Here it is shown how the share of K replaced by Rb can be found at which the density of K2HgO2 (I4/mmm) equals 5.41 g/cm³ to within 0.03 g/cm³. Each run is a calculation with PBEsol in VASP 6.6.1. The choice of settings is limited, since a run can be set up only at 0, 25, 50, 75 and 100 %.

The search is started at 50 %, where 5.23 g/cm³ is obtained. This value is too low. From a single run it cannot be told in which direction to go, so a second run is made at 75 %. It gives 5.39 g/cm³. The target is therefore met within the tolerance, and the search ends here after two runs.